### Locating the biaxial strain in the (001) plane that yields the required mean nearest-neighbour distance in ZrCuSi2 (P4/nmm)

Runs with LDA in CP2K are used to determine the biaxial strain in the (001) plane at which ZrCuSi2 (P4/nmm) has a mean nearest-neighbour distance of 2.495 Å, within 0.002 Å. The settings open to calculation are limited to -3, -2, -1 and 0 %.

A first run at 0 % yields 2.509 Å. At this stage the result is too high. It is known that stretching a crystal usually moves its atoms apart, so the search moved to −1 %, which gave 2.496 Å. This meets the target within the tolerance, so the search is complete after two runs.